For RuMoN2 (R-3m), which pressure gives a lattice parameter c of 13.4799 Å, within 0.0070 Å? I find out by running r2SCAN calculations in VASP 6.6.1. Runs are available at 0, 2, 4, 6 and 8 GPa and at no other setting.

I begin with 0 GPa, which yields 13.5157 Å. The current result is too high. I use the fact that pressure usually shortens the lattice parameters to choose the side, and run 2 GPa. The result is 13.4775 Å. That is within the tolerance, which ends the search. Between the runs, an interpolation puts the exact value of 13.4799 Å at about 1.87 GPa.